Screening of crystals with the rock-salt structure with respect to maximum zone-centre phonon frequency without LO shift

A crystal with a maximum zone-centre phonon frequency without LO shift of 100 cm⁻¹, within 10 cm⁻¹, was searched for among 12 crystals with the rock-salt structure. To this end, the maximum zone-centre phonon frequency without LO shift was computed with SevenNet 0.13.0, using SevenNet-0, for one candidate at a time.

Values of the volume per atom are available from earlier calculations for all candidates and are collected in the following table.

```json
[
  {"candidate": "TmN", "volume per atom (Å³)": 13.959},
  {"candidate": "NbN", "volume per atom (Å³)": 11.033},
  {"candidate": "NaI", "volume per atom (Å³)": 34.538},
  {"candidate": "TiN", "volume per atom (Å³)": 9.617},
  {"candidate": "NiO", "volume per atom (Å³)": 9.411},
  {"candidate": "VN", "volume per atom (Å³)": 8.781},
  {"candidate": "LaO", "volume per atom (Å³)": 17.208},
  {"candidate": "ScN", "volume per atom (Å³)": 11.485},
  {"candidate": "InBi", "volume per atom (Å³)": 31.640},
  {"candidate": "GdS", "volume per atom (Å³)": 22.000},
  {"candidate": "TaN", "volume per atom (Å³)": 10.808},
  {"candidate": "InP", "volume per atom (Å³)": 21.158}
]
```

Candidates were selected with the help of earlier results for crystals with the rock-salt structure, which show that a larger volume per atom mostly coincides with a lower maximum zone-centre phonon frequency without LO shift.

For TiN, the first candidate, the maximum zone-centre phonon frequency without LO shift was calculated as 491 cm⁻¹. The value being above the target, the next candidate was NaI, which has a larger volume per atom (34.538 Å³). It gave 96 cm⁻¹. This crystal matches the target of 100 cm⁻¹ within the tolerance and was accordingly taken as the result of the search.